Among 11 crystals of space group P2/m, we look for one with a formation energy within 0.1000 eV/atom of -0.6385 eV/atom. Calculations with PBEsol in SIESTA are run for one candidate at a time.

We begin from earlier calculations, which give the following volume per atom for the candidates.

```
candidate   volume per atom (Å³)
Zr6HfVN8                   11.45
Cd3Ni4Ge3                  15.15
SrZrZn4Sb4                 24.42
Zr2TiN3                    11.11
TaNb2VO8                   11.31
Cr2CuS4                    15.71
Y2ScGaN4                   12.46
Al2RhRu                    13.24
Hf3NbO8                    12.26
YScAlGaN4                  11.37
NbMo3                      15.88
```

For crystals of space group P2/m, earlier results show that volume per atom and formation energy mostly rise together: a larger volume per atom usually means a higher formation energy. The choice follows from this. For the first candidate, Zr6HfVN8, the calculation gives -2.0825 eV/atom. Too low. A larger volume per atom should help, so the next candidate is Cr2CuS4, with a volume per atom of 15.71 Å³. It gives -0.7083 eV/atom. No further crystals need to be checked, since this one is within the tolerance of the target.